**Density of Zr3HfC3N (R3m) as a function of biaxial strain in the (0001) plane**

For Zr3HfC3N (R3m), we look for the biaxial strain in the (0001) plane that brings the density to 8.30 g/cm³, to within 0.02 g/cm³, using PET-OMAD-S calculations in UPET. The available settings are limited to 0, +0.8, +1.6 and +2.4 %.

The search opens with a run at 0 %. The result is 8.42 g/cm³. So far the result is too high, and stretching a crystal usually lowers its density. That points to +1.6 %, and the run there gives 8.25 g/cm³. By a linear estimate from the last two points, the target sits at about +1.13 %. The run at +0.8 %, the closest available, gives 8.34 g/cm³. This one has no exact answer. +0.8 % and +1.6 % sit next to each other and their results enclose 8.30 g/cm³, but both are outside the tolerance. +0.8 % gives the closest value, 8.34 g/cm³. Drawing a straight line between the two results, the target would be reached at around +1.16 %.